We want the band gap of BaZr2SnO6 (Pmm2) to equal 2.784 eV, within 0.010 eV. The setting we vary is the biaxial strain in the (010) plane. Each run is a PBE calculation in GPAW 26.7.0. Keep in mind that only a few settings are available. They are -3.6, -2.4, -1.2 and 0 %.

The first run is at 0 %. It gives 2.880 eV. The first run sat at one end of the range of settings, and its result came out too high. That leaves settings on one side only. The next run, at -2.4 %, gives 2.811 eV. The last two runs define a straight line. That line hits the target near -3.3 %. We run at -3.6 %, the nearest setting, and obtain 2.755 eV. Between -3.6 % and -2.4 % there are no more settings to try. The target of 2.784 eV sits between their two results. Both results fall outside the tolerance. We report -2.4 % as the closest, with 2.811 eV. A straight line through both results meets the target near -3.0 %.